In this part I wanted to find out at which pressure the band gap of Rb2CdPbCl6 (P4/mmm) reaches 0.78 eV, within 0.02 eV. To answer this I ran calculations with PBEsol in Quantum ESPRESSO 7.5. Runs were possible only at 0, 1.5, 3 and 4.5 GPa, so I had to choose from these values.

I began with a run at 0 GPa, which gave 0.94 eV. The starting setting was already at the limit of the range, and the value was too high, so only one direction was left to search. The run with 3 GPa gave 0.63 eV.

A straight line through the last two runs reaches the target at about 1.5 GPa. The nearest setting I could use was 1.5 GPa, and it gave 0.77 eV. Since this lies within the tolerance, I took it as the final result and stopped.

The table below lists all of my runs in the order I made them.

| pressure (GPa) | band gap (eV) |
|---|---|
| 0 | 0.94 |
| 3 | 0.63 |
| 1.5 | 0.77 |